## Selection from films with (11-20) faces by ionisation energy

From 9 films with (11-20) faces, a crystal with an ionisation energy of 5.579 eV, within 0.060 eV, is to be found. Candidates are calculated singly with PBEsol in SIESTA 5.4.2. The calculations were based on structures previously relaxed with r2SCAN. Values of band gap already calculated for the candidates are collected in the following table.

```
candidate	crystal structure	film	band gap (eV)
AlGaInAs3(11-20)	P3m1	8.3 Å	1.188
LuZnCuAs2(11-20)	P3m1	8.1 Å	0.618
Al2SbP(11-20)	P3m1	6.1 Å	0.571
BaHfAs2(11-20)	R-3m	8.0 Å	0.313
AlGa3InP5(11-20)	R3m	7.8 Å	1.265
Cd4Te2SeS(11-20)	R3m	8.8 Å	1.499
In3AsP2(11-20)	P3m1	4.2 Å	1.802
Si3C(11-20)	P3m1	6.7 Å	0.182
Al2CO(11-20)	P-6m2	3.5 Å	2.350
```

Earlier results for films with (11-20) faces show that those with a larger band gap mostly have a higher ionisation energy. This is used to guide the choice of candidates. For AlGa3InP5(11-20), the first candidate, the ionisation energy comes out as 5.283 eV. Too low. A larger band gap is chosen next, that of Cd4Te2SeS(11-20) (1.499 eV), which yields 5.559 eV. The search among the crystals ends here, since this one fulfils the condition.